Among 12 crystals that contain tungsten, I searched for one with a formation energy within 0.09 eV/atom of -0.54 eV/atom, calculating the candidates one at a time with r2SCAN in the unnamed plane-wave code.

I start from the mean nearest-neighbour distances obtained in earlier calculations, which the table below gives for each candidate.

```
candidate  structure  mean nearest-neighbour distance (Å)
WMoO6           P4mm                                1.805
TiW2N3        I4/mmm                                2.099
TiWBC            R3m                                2.187
TaNbRu3W        P4mm                                2.673
WMo3N4          Fdd2                                2.151
Ta5W            Cmmm                                2.811
WMoO4           Cmmm                                1.963
Co3Ru3WMo         Pm                                2.563
W2GeC           R-3m                                2.276
ScWO4           Cmmm                                1.971
W4Mo            R-3m                                2.740
TaWSi2Ge2         Cm                                2.664
```

For crystals that contain tungsten, earlier results indicate that a larger mean nearest-neighbour distance mostly goes with a higher formation energy, and I chose the candidates with this in mind.

The first candidate is WMoO4, and its formation energy comes out as -2.04 eV/atom. Since the result is too low, the next candidate has a larger mean nearest-neighbour distance. I chose Co3Ru3WMo (2.563 Å), which gives 0.04 eV/atom. The linear estimate from the last two results is a mean nearest-neighbour distance of about 2.396 Å. Among the remaining crystals, W2GeC with 2.276 Å is nearest, and its result is 0.22 eV/atom. Against the rule of thumb, W2GeC took the result further from the target. The mean nearest-neighbour distance alone does not decide the outcome, and the search goes on. Since the result is too high, the next candidate has a smaller mean nearest-neighbour distance. I chose ScWO4 (1.971 Å), which gives -2.85 eV/atom. A straight line through the last two results puts the target at a mean nearest-neighbour distance of about 2.200 Å. Of the remaining candidates, TiWBC comes closest (2.187 Å), and it gives -0.52 eV/atom. This is the crystal sought, with a value that matches -0.54 eV/atom within the tolerance.